Choosing the pressure for AlGaIn2S6 (P-6m2) to reach a set minimum direct gap

We want to find the pressure at which AlGaIn2S6 (P-6m2) has a minimum direct gap of 1.295 eV, allowing a tolerance of 0.007 eV. The calculations use LAK in VASP. Structural relaxation had been done separately, with r2SCAN, prior to the calculations reported here. Only the settings 0, 0.5, 1, 1.5 and 2 GPa were available for the runs.

We begin at 0 GPa, which yields 1.180 eV.
Since the value from the first run is too low and that run already used the end of the range, every remaining candidate lies on one side. The next candidate, 0.5 GPa, gives 1.217 eV.
From a straight line through the latest two values, the target falls at roughly 1.55 GPa. Running the nearest setting, 1.5 GPa, gives 1.293 eV.
This lies within the tolerance, which completes the search.